# Selecting from crystals of space group P4/nmm on the basis of bulk modulus

Which of 11 crystals of space group P4/nmm has a bulk modulus of 59.14 GPa, within 4.00 GPa? The bulk modulus is calculated with SevenNet-0 in SevenNet for one candidate at a time. The table below summarises the volume per atom of the candidates, known from earlier calculations.

```
candidate   volume per atom (Å³)
Na2Ag2TeSe                24.372
ZrSeO                     15.377
LaHS                      18.350
Hf2Cu3                    15.954
WO3                       14.450
LaSnO                     23.494
NiSiGe                    14.643
ThCo2Ge2                  16.684
CaTiBePb2                 23.259
ThSbSe                    26.948
TaAsO5                    13.306
```

Among crystals of space group P4/nmm, a larger volume per atom has mostly gone with a lower bulk modulus in earlier results, and this guides the search.

The search starts with TaAsO5, which gives 119.10 GPa.

Since the result is too high, the next candidate has a larger volume per atom. This is ThCo2Ge2, at 16.684 Å³, and it gives 140.17 GPa.

The result for ThCo2Ge2 went the wrong way, which shows that the volume per atom is not the only thing that counts. The search continues from here. Next, because the value is too high, comes Na2Ag2TeSe, whose volume per atom of 24.372 Å³ is larger. Its result is 28.68 GPa.

A straight line through the last two results puts the target at a volume per atom of about 22.272 Å³. Of those left, CaTiBePb2 comes nearest (23.259 Å³), and it gives 57.45 GPa.

The crystal thus meets the target within the tolerance, and the search ended.